## Searching among crystals of space group Pca2_1 for a chosen effective hole mass

The question here is which of 10 crystals of space group Pca2_1 has an effective hole mass of 0.59 mₑ, to within 0.06 mₑ. I calculated the effective hole mass of the candidates one after another with PBEsol, using VASP. Earlier calculations provide the minimum direct gap for each of the candidates. These values are collected in the table below.

```
candidate  minimum direct gap (eV)
AlBN2                         4.31
LiGeNO                        3.43
HfS2                          1.37
HfSe2                         1.02
ScAlN2                        1.45
ZrO2                          3.96
GaAlN2                        2.99
ZrSe2                         0.72
ZrS2                          1.12
HfO2                          4.56
```

The choice of candidates was guided by earlier results for crystals of space group Pca2_1, in which a larger minimum direct gap was mostly accompanied by a larger effective hole mass.

I started the search with HfSe2, whose effective hole mass came out as 0.25 mₑ.

With the result too low, I selected ScAlN2, which has a larger minimum direct gap of 1.45 eV. It yielded 0.55 mₑ.

With this result inside the tolerance, I identified this crystal as the one sought.